Target mean nearest-neighbour distance of Al8Sb3As3P2 (P3m1): scan over strain along [0001] under uniaxial stress

This search looked for the strain along [0001] under uniaxial stress at which Al8Sb3As3P2 (P3m1) had a mean nearest-neighbour distance of 2.515 Å, within 0.002 Å. All runs used PBE in VASP. The available settings were -2.4, -1.2, 0, +1.2 and +2.4 %, and no runs were made at other values.

The search began with a run at 0 % and a result of 2.500 Å. The value at that point was too low. Since stretching a crystal usually moves its atoms apart, the next run used +1.2 %, which gave 2.510 Å.

The result improved but still missed the target, so the search moved further, to +2.4 %, giving 2.519 Å. We found no available setting that gave 2.515 Å within the tolerance. The target fell between the results of the adjacent settings +1.2 % and +2.4 %, with +2.4 % the closer at 2.519 Å. A linear estimate put the crossing near +1.9 %.

The table below lists all runs described above, in the order in which they were made.

```
strain (%)  mean nearest-neighbour distance (Å)
0                                         2.500
1.2                                       2.510
2.4                                       2.519
```